At which biaxial strain in the (010) plane does the volume per atom of Ti2NbGe6 (C222) come to 15.84 Å³, within 0.03 Å³? Calculations with PET-OMat-S in UPET answer this. The data set covers -3, -2, -1 and 0 % and no intermediate settings.

The first run, at 0 %, gives 16.28 Å³. The value so far is too high. Since stretching a crystal usually gives it more volume, the next run uses −1 %, which gives 16.05 Å³. Drawing a straight line through the last two results puts the target near −1.9 %. The closest setting on offer, −2 %, gives 15.83 Å³. That result is close enough to 15.84 Å³, and the search stops after three runs.

The table below lists every run described above, in the order in which they were made.

| strain (%) | volume per atom (Å³) |
|---|---|
| 0 | 16.28 |
| −1 | 16.05 |
| −2 | 15.83 |